We calculate the band gap of BiSb5Te9 (single layer) with PBE in GPAW at several values of the strain along the line at right angles to a shortest lattice vector under uniaxial stress, and stop when it reaches 0.576 eV within 0.006 eV. At present the workflow accepts just the settings -2, -1, 0, +1 and +2 %.

We start at 0 % and get 0.673 eV. Too high so far. To learn which way to go, we add a run at -1 %, which gives 0.703 eV. We moved the wrong way. A run on the other side, at +1 %, gives 0.634 eV. Drawing a straight line through the last two results, we expect the target at about +2.7 %. The closest setting we can use is +2 %, which gives 0.576 eV. This is within the tolerance, so the search ends.